Let us find the biaxial strain in the (001) plane at which GaAlN2 (P4/mmm) reaches an electronic permittivity of 6.61, to within 0.01. We try settings one at a time, calculating each with VASP at the PBEsol level. The available settings are limited to -1.6, -0.8, 0, +0.8 and +1.6 %.

We start at 0 %. The result is 6.50. The value is below the target, but a single run does not show the direction. A second run at +1.6 % gives 6.64.

Now the target is bracketed by 0 % and +1.6 %. We pick +0.8 %, between the two, and get 6.57. Neither +0.8 % nor +1.6 % gives a result within the tolerance, although the target of 6.61 lies between them and they are neighbouring settings. The nearer one is +1.6 %, at 6.64. If we join the two results with a straight line, the target is reached at about +1.26 %.